### Biaxial strain in the (0001) plane as a means of setting the strain normal to the plane of HfCd2 (P6_3/mmc)

This entry records the search for the biaxial strain in the (0001) plane at which the strain normal to the plane of HfCd2 (P6_3/mmc) reaches 1.6 %, within 0.2 %. Each run is a PBEsol calculation performed in Quantum ESPRESSO 7.5. Calculations are available only at the following settings: -2, -1, +1 and +2 %.

A first calculation at +2 % returns -1.5 %. So far the result is too low. It is known that a crystal that is stretched in a plane usually gets thinner across it. The search therefore moves to +1 %, which yields -0.7 %. The straight line defined by the last two runs meets the target at approximately -1.9 %. The next run is therefore made at -2 %, the nearest available setting, giving 1.5 %. This lies within the tolerance around the target of 1.6 %, and the search ends after three runs.